Task: among 10 films with (11-20) faces, find one with an ionisation energy of 4.8 eV (tolerance 0.1 eV). Method: PBEsol, in the unnamed code, one candidate per run.

The table lists the band gap of each candidate as obtained in earlier calculations.

\begin{tabular}{lrrr}
\hline
candidate & crystal structure & film & band gap (eV) \\
\hline
ScGaCu2O4(11-20) & P-3m1 & 6.2 Å & 1.06 \\
ZrZnN2(11-20) & P3m1 & 6.5 Å & 2.14 \\
MgZn4Se4S(11-20) & R3m & 4.0 Å & 2.51 \\
Al2GaP3(11-20) & P3m1 & 3.9 Å & 2.04 \\
Y2GaInN4(11-20) & R-3m & 8.4 Å & 0.80 \\
ZnInAsTe(11-20) & R3m & 4.3 Å & 1.62 \\
SrCuAs(11-20) & P6\_3/mmc & 8.4 Å & 0.54 \\
Pb3TeSeS(11-20) & P3m1 & 4.3 Å & 1.52 \\
GaInSbAs(11-20) & P3m1 & 10.7 Å & 0.77 \\
CaCdGeP2(11-20) & P6\_3mc & 4.0 Å & 0.55 \\
\hline
\end{tabular}

In earlier results for films with (11-20) faces, the ionisation energy is mostly higher where the band gap is larger. This is used to select among the candidates. Starting with ScGaCu2O4(11-20), the ionisation energy comes out as 4.6 eV. Below the target, so the choice moves to a larger band gap. Pb3TeSeS(11-20) (1.52 eV) gives 4.8 eV. This crystal is the one sought, and the search ends.